The question is which of 13 crystals of three elements has a bulk modulus of 34.78 GPa, within 1.00 GPa. I calculate the bulk modulus with PBE+D3(BJ) in the unnamed code, one candidate at a time. Here is the volume per atom for each candidate, as known from earlier calculations.

| candidate | structure | volume per atom (Å³) |
|---|---|---|
| GeSnSe4 | P-3m1 | 23.76 |
| WMoS4 | P-6m2 | 17.37 |
| WSnS4 | P2/m | 20.50 |
| Ti2CS2 | I4/mmm | 16.60 |
| Be2I3Br | Cm | 31.97 |
| GeSn2Se6 | P-31m | 24.65 |
| Al4Se3S | P3m1 | 23.77 |
| Ge3Se2S4 | P-3m1 | 20.32 |
| ReMoS4 | Pm | 17.03 |
| MoTeS | R3m | 20.38 |
| MoSeS | P-3m1 | 18.50 |
| MoTeSe | P-6m2 | 21.84 |
| W2Te3Se | P3m1 | 23.09 |

Among crystals of three elements, a larger volume per atom mostly goes with a lower bulk modulus, according to earlier results. That guides which candidate I try.

My first calculation is for Ti2CS2 and gives 66.74 GPa. Since the result lies above the target, I pick GeSn2Se6, whose volume per atom is larger at 24.65 Å³. It gives 35.23 GPa. That is within the tolerance, so this is the crystal the search was for.